Among 9 crystals of the NiAs type, a crystal with a volume per atom of 25.820 Å³ within 0.600 Å³ is sought. The volume per atom is obtained for one candidate after another from r2SCAN+rVV10 calculations in VASP. Known values of the mean atomic mass for the candidates are as follows.

| candidate | mean atomic mass (u) |
|---|---|
| ZrN | 52.62 |
| BAs | 42.87 |
| SnSe | 98.84 |
| InN | 64.41 |
| YN | 51.46 |
| ScN | 29.48 |
| GeTe | 100.11 |
| PbTe | 167.40 |
| TaP | 105.96 |

Earlier results for crystals of the NiAs type show that those with a higher mean atomic mass mostly have a larger volume per atom. This guides the choice of the next candidate. For BAs, the first candidate, the calculated volume per atom is 12.389 Å³. With the result too low, a candidate with a higher mean atomic mass is selected, namely TaP at 105.96 u. It yields 15.628 Å³. The result lies below the target, so PbTe is taken next because of its higher mean atomic mass of 167.40 u. It gives 34.691 Å³. The search is closed without a match. Based on the results obtained and the rule used to guide the search, the desired crystal should have a mean atomic mass between 105.96 u and 167.40 u, but none of the remaining candidates falls in that range. The closest result was that of PbTe, at 34.691 Å³.